# Search for the biaxial strain in the (11-20) plane that sets the in-plane stress of ScAl2InO6 (R3)

For ScAl2InO6 (R3), the biaxial strain in the (11-20) plane is sought at which the in-plane stress equals -5.0 GPa to within 0.6 GPa. Each run uses RPBE in SIESTA 5.4.2. Calculations are available only at -2, -1, +1 and +2 %.

The search begins at +2 %, with a result of 5.4 GPa. So far the value is too high. The next setting, -1 %, is chosen on the side indicated by the fact that more stretching needs more tensile stress, and it gives -3.0 GPa.

From a linear estimate through the last two points, the target lies at about -1.7 %. The run at the nearest available setting, -2 %, gives -6.2 GPa. No setting meets the target. The target lies between the results for the neighbouring settings -2 % and -1 %, but neither is within the tolerance. The closest is -2 %, with -6.2 GPa. Linear interpolation between the two results reaches -5.0 GPa at about -1.6 %.